Screening crystals of space group Pmm2 that contain phosphorus for a target Young's modulus

Here the candidates are 12 crystals of space group Pmm2 that contain phosphorus, and the target is a Young's modulus of 93.96 GPa within 10.00 GPa. We compute it with PET-MAD-S 1.6 in UPET 0.3.1 for one crystal at a time.

Earlier calculations give the volume per atom of each candidate, as listed in the table below.

| candidate | volume per atom (Å³) |
|---|---|
| TaWMo4P6 | 14.67 |
| InBAsP | 18.92 |
| Al2In2Sb2AsP | 27.96 |
| Cd3SbP | 26.91 |
| GaIn3Sb3P | 30.91 |
| Ga4As3P | 22.15 |
| Al2In4AsP5 | 24.28 |
| Ga2InSbAsP | 25.46 |
| GaIn5SbP5 | 26.09 |
| TaVP2 | 14.53 |
| InBSbP | 21.26 |
| AlAuPt10AsP | 15.65 |

In earlier work on crystals of space group Pmm2 that contain phosphorus, crystals with a larger volume per atom mostly had a lower Young's modulus. We rely on this trend, within crystals of space group Pmm2 that contain phosphorus, to pick the next candidate.

The first calculation, for GaIn5SbP5, gives 76.28 GPa. As the value falls short of the target, the next candidate is chosen with a smaller volume per atom. This is Ga2InSbAsP (25.46 Å³), which yields 82.59 GPa. With the value too low, the next choice is Al2In4AsP5, which has a smaller volume per atom of 24.28 Å³ and gives 88.19 GPa. We have found the crystal we were looking for, after three runs.